The task is to find which of 11 crystals of space group Cc reaches a formation energy of -0.6044 eV/atom ±0.0200 eV/atom. Candidates are run one by one with r2SCAN in VASP 6.6.1. The table gives the mean atomic mass, known beforehand for all candidates.

| candidate | mean atomic mass (u) |
|---|---|
| Zn2Cd2SnTe5 | 111.23 |
| Si2Ge3Sn | 65.46 |
| LiPSe2 | 48.96 |
| WSnO5 | 54.65 |
| Ni3IrSi4 | 60.08 |
| AlGa2Sb3 | 88.62 |
| AgHgSbS3 | 87.73 |
| AlGa2As3 | 65.20 |
| Sb2TeSeS | 96.43 |
| AlGa2P3 | 43.23 |
| GaIn2Sb3 | 110.77 |

The choice uses a trend from earlier results for crystals of space group Cc: where the mean atomic mass is higher, the formation energy is mostly higher too.

First candidate Si2Ge3Sn, result 0.0431 eV/atom. Above the target. A lower mean atomic mass is tried with AlGa2P3 (43.23 u), which gives -0.5860 eV/atom. That is the one, so no further candidates need to be checked.